## Search among crystals that contain titanium for a set Young's modulus

Task: find which of 15 crystals that contain titanium has a Young's modulus of 256 GPa, within 10 GPa. The Young's modulus is calculated for one candidate at a time, with PET-OMAD-S in UPET.

Earlier runs already give the volume per atom for all candidates. See the table.

```
candidate	structure	volume per atom (Å³)
TiTa2VSi4	Pmm2	14.6
ScTi6W	P-6m2	17.0
Ti3MoN2	Imm2	12.1
Li2TiCu2S4	Cm	17.9
HfTiCN	Cm	10.8
HfTiSi4N8	Pm	11.8
Ti2GaB	P6_3/mmc	14.3
TiWAsP	Imm2	15.2
TiTaW2	P4/mmm	16.1
ZrHf2Ti2N5	Imm2	10.7
TiSnN2	Ima2	14.8
Hf3TiC2N2	P4mm	11.4
TiAl2	Cmcm	15.8
TiSF2	P4/mmm	17.4
Ti2Ta2NbSi5	R3m	16.3
```

Guide for the choice: among crystals that contain titanium, a larger volume per atom has mostly come with a lower Young's modulus in earlier results.

The first run is on TiAl2. It gives 158 GPa.

Too low. We choose Ti2GaB, with a smaller volume per atom of 14.3 Å³. It gives 157 GPa.

For Ti2GaB the result moved away from the target. The volume per atom is a rough guide only. We continue. As the result is too low, Ti3MoN2 is calculated next, its volume per atom of 12.1 Å³ being smaller. It yields 250 GPa.

This is the crystal that was looked for. The search ends after three runs.